Using CP2K with LDA, candidates from 12 crystals that contain zinc are calculated one by one until one has a mean nearest-neighbour distance of 2.743 Å within 0.030 Å. The table below lists the mean atomic mass of each candidate, which is already known.

| candidate | structure | mean atomic mass (u) |
|---|---|---|
| Zn7Se3S4 | R3m | 59 |
| ZnCu2GeSe4 | I-42m | 73 |
| CaZnGeSb2 | P-6m2 | 84 |
| MgZnCd2S4 | R3m | 55 |
| ZnCo3C | Pm-3m | 51 |
| ZnGeO3 | R3c | 37 |
| ZnGeN2 | R-3m | 42 |
| Zn6CuO7 | R3m | 41 |
| Zn2Cd3O5 | I4/mmm | 55 |
| Mg4ZnO5 | I4/mmm | 24 |
| Zn4CdTe4Se | R-3m | 96 |
| MgZnCdHg3Te6 | P1 | 131 |

Guiding the choice is a trend from earlier results for crystals that contain zinc: those with a higher mean atomic mass mostly have a larger mean nearest-neighbour distance. A first calculation, for Mg4ZnO5, returns 2.093 Å. Since the result falls short of the target, CaZnGeSb2 follows, with a higher mean atomic mass of 84 u, and yields 2.741 Å. With a result matching 2.743 Å, this crystal is the one looked for. It took two runs.